Using pressure to adjust the lattice parameter c of AlB5P6 (P-62m)

Calculations with PBE+D3(BJ) in GPAW are used to answer one question: at which pressure does AlB5P6 (P-62m) reach a lattice parameter c of 6.22 Å, within 0.04 Å? The available settings are limited to 0, 2, 4 and 6 GPa. Other settings cannot be computed.

The first run, at 0 GPa, gives 6.79 Å.

Here the result is too high. Since pressure usually shortens the lattice parameters, we can tell where to look rather than guess. The next run uses 2 GPa, and it yields 6.46 Å.

From the last two points, a straight line predicts the target at roughly 3.5 GPa. At 4 GPa, the nearest available setting, we get 6.22 Å.

That is close enough to 6.22 Å, and we can stop here.

Here are all the runs from this text, set out in order. The first row is the first run made.

```
pressure (GPa)	c (Å)
0	6.79
2	6.46
4	6.22
```